Calculations with PBE (VASP) are used to find the number of layers that brings the band gap of BN (P-6m2) to 4.652 eV, within 0.020 eV. The calculations used structures relaxed at the rev-vdW-DF2 level. Calculations are available only at the following settings: 1, 2, 3 and 4 layers.

Starting at 3 layers, the calculation returns 4.410 eV.
This is below the target. A second run at 1 layer establishes the direction and gives 4.664 eV.
This meets the target of 4.652 eV within tolerance, and the search stops.